Target: a volume per atom of 12.1 Å³ for Co7Mo6 (R-3m), within 0.1 Å³. Variable: biaxial strain in the (0001) plane. Method: PBEsol in VASP 6.6.1. Runs are available only at -0.8, 0, +0.8 and +1.6 %.

Run 1 at 0 % yields 12.3 Å³.

The result so far is too high, and stretching a crystal usually gives it more volume. This points to -0.8 %, which gives 12.1 Å³.

This is within tolerance. The search ends.